This section searches for the strain along [0001] under uniaxial stress at which GaAlAs2 (R3m) has a volume per atom of 22.436 Å³, within 0.030 Å³. The runs use PBEsol in VASP. The data set covers -4.5, -3, -1.5 and 0 % and no intermediate settings.

The first run, at −1.5 %, gives 22.614 Å³.

The value so far is too high. Since stretching a crystal usually gives it more volume, the next run uses −3 %, which gives 22.419 Å³.

Since this lies within the tolerance of the target, no further runs are needed.